## Ti2CuW3 (C2): lattice parameter a as controlled by pressure

Using LDA in SIESTA, the pressure was adjusted from run to run to bring the lattice parameter a of Ti2CuW3 (C2) to 5.068 Å, within 0.005 Å. The available settings are limited to 0, 3, 6 and 12 GPa.

A first calculation at 3 GPa returns 5.092 Å.

The value so far is too high. Since pressure usually shortens the lattice parameters, the next run used 6 GPa, which gave 5.070 Å. That lies close enough to 5.068 Å, and the search stops after two runs.